### Crystals of four elements screened by volume per atom

The aim is to find, among 8 crystals of four elements, one with a volume per atom of 12.32 Å³, within 0.70 Å³. Candidates are calculated one after another with AM05 in SIESTA 5.4.2.

The mean atomic mass is already known for every candidate:

```
candidate   structure  mean atomic mass (u)
K2InBiI6        Fm-3m                   116
ZrSiGe2O8        P3m1                    33
LiLaCu2P2       P-3m1                    56
Sr2ZrSnO6      P4/mmm                    48
Sr2TiNbO6      P4/mmm                    41
Al4InSb4As        R3m                    78
BaSr2Ti3O9      P-3m1                    40
Mg4ZnCdO6       P-3m1                    31
```

For crystals of four elements, earlier results show that the volume per atom is mostly larger where the mean atomic mass is higher. This helps in choosing which candidate to try. First comes Al4InSb4As, with a volume per atom of 29.42 Å³. The value lies above the target, so the next candidate needs a lower mean atomic mass. Sr2TiNbO6, with 41 u, gives 12.49 Å³. That matches the target of 12.32 Å³, so this is the crystal sought. The search stops here.